### Finding a wanted density among crystals that contain sulfur

The aim is to find, among 12 crystals that contain sulfur, one with a density of 2.9 g/cm³ ± 0.1 g/cm³. Candidates are calculated one by one with rev-vdW-DF2 in VASP 6.6.1.

We already have the mean atomic mass for every candidate, as follows.

```
candidate          mean atomic mass (u)
SnS2 (P6_3mc)                     60.94
Fe3Se2S (P4/nmm)                  59.59
Ge7SnTe2Se5S (Pm)                 81.83
GaGe2BiS5 (P3m1)                  64.92
Mg5CdS6 (Cmm2)                    35.52
In4Se3S (Cm)                      91.03
Ge2SeS (P4/mmm)                   64.07
TiWTeS3 (P3m1)                    75.91
VWSe3S (P3m1)                     83.96
ZrTaSe2S2 (Pm)                    82.37
Cr4S3I4O (Pmm2)                   68.98
Ge2SeS (Cc)                       64.07
```

The choice is guided by earlier results for crystals that contain sulfur. In these, the density is mostly higher where the mean atomic mass is higher.

In4Se3S is calculated first. The density is 5.2 g/cm³. The result exceeds the target. We move to Fe3Se2S, with a lower mean atomic mass of 59.59 u, and get 5.7 g/cm³. Contrary to the rule of thumb, the result for Fe3Se2S moved away from the target. The mean atomic mass is not the only factor here. We go on. To bring the value down, a crystal with a lower mean atomic mass is chosen. This is Mg5CdS6 (35.52 u), which gives 2.9 g/cm³. That is within the tolerance, so this crystal is the one sought. The search took three runs.